For Ti (hcp), the pressure giving a volume per atom of 16.820 Å³, within 0.040 Å³, is located through CHGNet 0.3.0 calculations in the chgnet package. The answer must come from runs at 0, 1.5, 3 and 4.5 GPa, since these are the only settings that can be computed.

The first run, at 4.5 GPa, gives 16.582 Å³. Pressure lowers the volume per atom. As the value is too low, 1.5 GPa is the next setting to try. It gives 17.104 Å³.

A linear estimate from the last two runs puts the target at about 3.1 GPa. The run at 3 GPa, the closest setting, gives 16.820 Å³. The target is met within the tolerance, which ends the search.